### Finding the thickness of a film with (010) faces that gives WSiGe (Pmmn) a target density of states near the Fermi level

Which thickness of a film with (010) faces brings the density of states near the Fermi level of WSiGe (Pmmn) to 0.71 states/eV per atom, within 0.02 states/eV per atom? Calculations with PBE in the unnamed code can answer this. No settings other than 4, 8.1, 12.1 and 16.1 Å can be used for the runs.

At 16.1 Å, the calculation gives 0.56 states/eV per atom. An extreme setting was used first, and the value it produced is too low. The remaining options are all on one side, so the next run is at 8.1 Å, with the result 0.71 states/eV per atom. The result is within the tolerance, which ends the search after two runs.